# Which of the crystals with the rock-salt structure has the wanted lattice parameter a

We look for a crystal with a lattice parameter a of 5.91 Å, allowing 0.06 Å, among 10 crystals with the rock-salt structure. One candidate at a time is calculated with r2SCAN+D3(BJ)-ATM in the unnamed plane-wave code.

The following table gives the known mean atomic mass of every candidate.

```
candidate  mean atomic mass (u)
HfN                          96
SrO                          52
NaF                          21
CaO                          28
MgS                          28
NaH                          12
CaTe                         84
NaCl                         29
HgSe                        140
MgO                          20
```

Within crystals with the rock-salt structure, the lattice parameter a has mostly been larger where the mean atomic mass is higher, according to earlier results. This rule, limited to crystals with the rock-salt structure, steers the choice of candidates.

We begin with NaH. Its lattice parameter a comes out as 4.75 Å. Because this is too low, we try CaTe, which has a higher mean atomic mass (84 u), and obtain 6.34 Å. The last two points, on a straight line, reach the target at a mean atomic mass near 65 u. The nearest candidate still untried is SrO (52 u), which gives 5.14 Å. The search stops here without a result. Applied to the results so far, the rule used in this search narrows the mean atomic mass of the wanted crystal to the interval from 52 u to 84 u. No untried candidate lies in that interval. The closest computed value is 6.34 Å, which is that of CaTe.